Volume per atom of AlPd (CsCl type) as a function of pressure

At which pressure does the volume per atom of AlPd (CsCl type) reach 13.9 Å³, within 0.1 Å³? r2SCAN calculations in GPAW are used to find out. Only 0, 5, 10 and 20 GPa can be used as settings for the runs.

At 0 GPa, the first calculation yields 14.3 Å³. The search moves to 5 GPa, because the value is too high and pressure lowers the volume per atom. The result there is 13.9 Å³. With the result this close to 13.9 Å³, within the tolerance, no further runs are needed. The search took two runs.